At which biaxial strain in its plane does the film height of PtSn2Se2S4 (single layer) reach 2.982 Å, within 0.005 Å? Calculations with r2SCAN in the unnamed code answer this. Values are available at -1.6, -0.8, 0, +0.8 and +1.6 %. Other settings have no entries.

Run 1 is at −0.8 %. The result is 3.005 Å. This is above the target, and the direction is not yet known. The next run is at +0.8 % and gives 2.959 Å.

A straight line through the last two runs reaches the target at about 0.00 %. The nearest available setting is 0 %. It gives 2.982 Å. This matches the target of 2.982 Å within the tolerance. The search stops after three runs.

All runs from this search are listed below in the order they were made.

```json
[
  {"strain (%)": -0.8, "height (Å)": 3.005},
  {"strain (%)": 0.8, "height (Å)": 2.959},
  {"strain (%)": 0, "height (Å)": 2.982}
]
```